At what thickness of a film with (0001) faces does the band gap of MgSiO3 (R-3) come to 4.179 eV, within 0.010 eV? Calculations with PBEsol in GPAW answer this. All calculations start from crystal structures relaxed with PBE. The available settings are limited to 4.6, 9.1, 13.7 and 18.3 Å.

Starting at 18.3 Å, the result is 4.216 eV. The value from the first run, made at one end of the range of settings, is too high. The remaining candidates all lie on one side of it. Taking 9.1 Å next, we get 4.144 eV.

At 9.1 Å we are on one side of the target and at 18.3 Å on the other. A run at 13.7 Å, between the two, gives 4.178 eV. This lies within the tolerance around the target of 4.179 eV, and the search stops after three runs.

The following table gathers every run described so far, listed in the order they were made.

<table>
<tr><th>thickness (Å)</th><th>band gap (eV)</th></tr>
<tr><td>18.3</td><td>4.216</td></tr>
<tr><td>9.1</td><td>4.144</td></tr>
<tr><td>13.7</td><td>4.178</td></tr>
</table>